Matching a target electron affinity among films that contain silver

This search looked for a crystal among 9 films that contain silver whose electron affinity came to 2.928 eV within 0.050 eV, calculating each candidate in turn with PBEsol in VASP 6.6.1. Earlier calculations had already given the band gap of every candidate. These values were as follows.

| candidate | crystal structure | film | band gap (eV) |
|---|---|---|---|
| LuAgSe2(001) | P2_12_12_1 | 6.7 Å | 2.035 |
| KAgSiO3(001) | C2/c | 7.5 Å | 2.280 |
| NaAgCl2(110) | P4/mmm | 5.5 Å | 1.718 |
| Ag3AsS4(100) | Pmn2_1 | 15.5 Å | 0.837 |
| AlAgTe2(11-20) | P3m1 | 6.6 Å | 0.511 |
| Ag2SeO4(001) | Fddd | 12.5 Å | 0.524 |
| Ag3IBr2(110) | I4/mmm | 5.8 Å | 1.317 |
| AlAgSeS(010) | Cc | 8.2 Å | 1.808 |
| ZrInAgTe3(010) | P2_1/m | 4.1 Å | 0.979 |

For films that contain silver, earlier results showed that the electron affinity was mostly smaller where the band gap was larger. The search made use of this. The first candidate was Ag2SeO4(001), with an electron affinity of 5.778 eV. A result that high called for a larger band gap. The next candidate, KAgSiO3(001), with a band gap of 2.280 eV, gave 2.897 eV. This crystal was the one sought, and no further candidates were examined.